**Which of the silicon-doped crystals meets a target substitution energy**

Calculations with MACE-MPA-0+D3(BJ) in MACE search 10 silicon-doped crystals for a substitution energy of 2.1 eV, within 0.1 eV, one candidate at a time.

The following table reports the change in volume per atom of each candidate as known from earlier calculations.

```
candidate,crystal structure,defect,change in volume (%)
Ga2In2TeSe3,P3m1,"Si-doped, cell of 32 atoms",-0.56
GaSe,P6_3/mmc,"Si-doped, −0.8% biaxial strain in the (0001) plane, cell of 32 atoms",-0.38
Al3InO6,R3,"Si-doped, cell of 40 atoms",-0.25
CdSe,wurtzite,"Si-doped, cell of 36 atoms",-0.50
Al3SbAs2,P3m1,"Si-doped, cell of 24 atoms",-1.65
Ga4SbAsP2,P3m1,"Si-doped, cell of 32 atoms",-2.09
AlGaBiSb,R3m,"Si-doped, cell of 28 atoms",-2.05
Al2Ga2P3N,C2,"Si-doped, cell of 32 atoms",4.33
B12AsP,R3m,"Si-doped, cell of 56 atoms",1.39
InAlN2,P3m1,"Si-doped, cell of 36 atoms",4.41
```

For silicon-doped crystals, earlier results link a larger change in volume per atom to a higher substitution energy in most cases, and the search relies on this link.

First in line is Si-doped GaSe, with a calculated substitution energy of 0.7 eV. That is too low, so the next candidate has a larger change in volume per atom: Si-doped B12AsP, at 1.39 %. It gives 2.2 eV. This crystal fits the target of 2.1 eV, and the search concludes after two runs in total.